# Search over biaxial strain in its plane for a chosen work function of ZrVSe4 (single layer)

Using revPBE in SIESTA, I search for the biaxial strain in its plane that gives ZrVSe4 (single layer) a work function of 5.62 eV, with a tolerance of 0.01 eV. The workflow only runs at a fixed set of settings, so I can choose among 0, +1.2, +2.4 and +3.6 % and no other values.

Starting at 0 %, I get 5.48 eV. Run one was made at the extreme setting and fell short of the target. With the remaining settings all on one side, +1.2 % came next. Its result was 5.55 eV.

A linear estimate from the last two runs puts the target near +2.4 %, so I run at +2.4 %, the closest setting available. It gives 5.61 eV. The value is within the tolerance, which completes the search in three runs.